The task is to locate the biaxial strain in the (0001) plane at which HfSnSe3S (P3m1) reaches a mean nearest-neighbour distance of 2.6273 Å, with a tolerance of 0.0020 Å. Calculations were done with r2SCAN+D3(BJ) in VASP. Only the following settings can be checked: -2, -1, 0, +1 and +2 %.

Run 1 was made at +1 % and gave 2.6540 Å. So far the value is too high, and stretching a crystal usually moves its atoms apart. On that basis -1 % is next. Outcome: 2.6352 Å.

From the last two points, a linear estimate places the target at about -1.8 %. The run at -2 %, the closest setting, returns 2.6260 Å. Since this is within tolerance, the search ends after three runs.